I want to find which of the 11 crystals of three elements reaches a transverse speed of sound of 2.473 km/s, within 0.050 km/s. To answer this I calculate one candidate at a time with SevenNet-0 in SevenNet.

I collected the mean nearest-neighbour distance of the candidates from earlier calculations in the following table.

| candidate | structure | mean nearest-neighbour distance (Å) |
|---|---|---|
| K2ZnH4 | I4/mmm | 2.096 |
| NaYF4 | R-3m | 2.281 |
| VMnAs2 | P-3m1 | 2.517 |
| Pd3GePb2 | R-3m | 2.743 |
| Pb6SeS5 | P2/m | 3.010 |
| MgCuO2 | Pm | 1.958 |
| Ni3PtGe4 | Pmc2_1 | 2.401 |
| CsMgBr3 | R-3m | 2.938 |
| Mg2Cu3O5 | I-4m2 | 1.972 |
| ZrMo3N4 | P-6m2 | 2.174 |
| Ba2ZnS3 | P-6 | 2.552 |

Earlier results for crystals of three elements show that those with a larger mean nearest-neighbour distance mostly have a lower transverse speed of sound. This relation guides the choice among the candidates.

Starting with VMnAs2, I obtain a transverse speed of sound of 2.030 km/s.

Since the result is below the target, I picked a crystal with a smaller mean nearest-neighbour distance: ZrMo3N4, at 2.174 Å. It gives 2.512 km/s.

This is the crystal I was looking for, so the search ends here.